# Adjusting the ionisation energy of SiGe (zinc blende) by varying the thickness of a hydrogen-capped film with (110) faces

The question is at which thickness of a hydrogen-capped film with (110) faces the ionisation energy of SiGe (zinc blende) reaches 4.63 eV, within 0.01 eV. Calculations with r2SCAN in VASP 6.6.1 provide the answer. Calculations are available only at 5.9, 7.9, 9.8 and 11.8 Å, so the search is confined to these settings.

The value obtained at 7.9 Å, the starting point, is 4.70 eV. The value is too high, but the direction of the required change is not yet known. A calculation at 11.8 Å gives 4.59 eV. The target lies between the results at 7.9 Å and 11.8 Å, so the next calculation is made at 9.8 Å, between them. It gives 4.63 eV. With 4.63 eV at 9.8 Å, the value agrees with the target of 4.63 eV, which completes the search.